## Setting the minimum direct gap of Al8AsP7 (Cm) by adjusting the biaxial strain in the (010) plane

I ask at which biaxial strain in the (010) plane the minimum direct gap of Al8AsP7 (Cm) reaches 0.37 eV, within 0.02 eV, and answer this with PBEsol calculations in VASP. Calculations were feasible at -1, 0, +1 and +2 % and at no other setting.

I start at 0 % and obtain 0.56 eV. This is too high, and a single run does not show which direction to take, so I run a second calculation at -1 %. It gives 0.58 eV. The last step went in the wrong direction, so I turn to +2 %, on the other side. This gives 0.33 eV. The target lies between the results at 0 % and +2 %, so I run at +1 % next. This gives 0.44 eV. The search ended without a match. Between the adjacent settings +1 % and +2 %, the result passes through 0.37 eV, but neither run falls within the tolerance. Of the two, +2 % comes closest with 0.33 eV. Interpolating linearly, I estimate that the target corresponds to about +1.6 %.